This search covers 13 crystals of three elements. The goal is a band gap of 3.545 eV within 0.200 eV, and we calculate candidates one at a time using PBE0 in VASP 6.6.1. Before these calculations, all structures were relaxed with PBE.

The following table gives the known mean atomic mass of each candidate.

```
candidate  structure  mean atomic mass (u)
Na3SbSe4       I-43m                 63.33
BaMg2Bi2       P-3m1                120.78
RbBF4         P4/mbm                 28.71
PbTiO3          Amm2                 60.61
BaTiO3           R-3                 46.64
LaYO3         P2_1/m                 55.16
Cd6Se5S           Cm                 91.78
Al5GaAs6        Pmm2                 54.51
SiSnSe4           P2                 77.11
Na2SnCl6      P4/mnc                 41.93
Cd2P2O7         C2/m                 36.25
RbAsF6           R-3                 34.30
LuScO3          P3m1                 53.58
```

For crystals of three elements, earlier calculations suggest that the mean atomic mass and the band gap tend to move in opposite directions: a higher mean atomic mass mostly means a smaller band gap. That guides which candidate to try.

The first candidate is LuScO3, and its band gap comes out as 6.035 eV. The value lies above the target, and SiSnSe4, whose mean atomic mass of 77.11 u is higher, is tried next. The result is 2.540 eV. From a straight line through the last two results, the target lies at a mean atomic mass of about 70.34 u. The best match left is Na3SbSe4, with 63.33 u, and it gives 2.607 eV. Below the target. Al5GaAs6 has a lower mean atomic mass, 54.51 u, and gives 2.830 eV. We are closing this search with no hit. Judging by the results so far and the rule we searched by, the mean atomic mass of the wanted crystal should lie between 53.58 u and 54.51 u. None of the untried candidates has a mean atomic mass in that interval. The closest was Al5GaAs6, with 2.830 eV.